## A hunt through crystals that contain tellurium for a target elastic constant C11

Which of 10 crystals that contain tellurium has an elastic constant C11 of 55.00 GPa, within 0.90 GPa? To find out, we calculate the elastic constant C11 with r2SCAN in VASP, one candidate at a time.

Earlier calculations already give the volume per atom of each candidate, as listed below.

<table>
<tr><th>candidate</th><th>volume per atom (Å³)</th></tr>
<tr><td>Cd2HgTe3 (I-4m2)</td><td>35.382</td></tr>
<tr><td>AlAgTe2 (I-42d)</td><td>30.679</td></tr>
<tr><td>In4GeBi2Te (I-42m)</td><td>35.620</td></tr>
<tr><td>MgCd2Te2Se (P3m1)</td><td>32.405</td></tr>
<tr><td>Cd3PbTe4 (P-43m)</td><td>38.367</td></tr>
<tr><td>PdTe2 (Pa-3)</td><td>24.696</td></tr>
<tr><td>GaAuTe2 (I-42d)</td><td>30.022</td></tr>
<tr><td>MgCdTe2 (P-3m1)</td><td>27.430</td></tr>
<tr><td>Hg2TeS (I-42d)</td><td>30.527</td></tr>
<tr><td>CdTe (wurtzite)</td><td>35.298</td></tr>
</table>

The choice is guided by a pattern seen earlier in crystals that contain tellurium. Those whose volume per atom is larger mostly have a lower elastic constant C11.

First up is MgCdTe2, and its elastic constant C11 is 77.25 GPa. The result is above the target, so we turn to a crystal with a larger volume per atom, namely MgCd2Te2Se (32.405 Å³), which gives 66.14 GPa. The last two results, joined by a straight line, reach the target at a volume per atom of about 37.393 Å³. Among the remaining crystals, Cd3PbTe4 is nearest with 38.367 Å³, giving 43.35 GPa. A linear estimate from the last two results points to a volume per atom near 35.319 Å³. Of those still untested, CdTe is closest at 35.298 Å³, and it comes out at 59.23 GPa. A straight line through the last two results puts the target at a volume per atom of about 36.115 Å³. Of the crystals left, In4GeBi2Te comes closest, at 35.620 Å³, and it gives 54.81 GPa. With 54.81 GPa, In4GeBi2Te is within range of 55.00 GPa, and the search ends after five runs.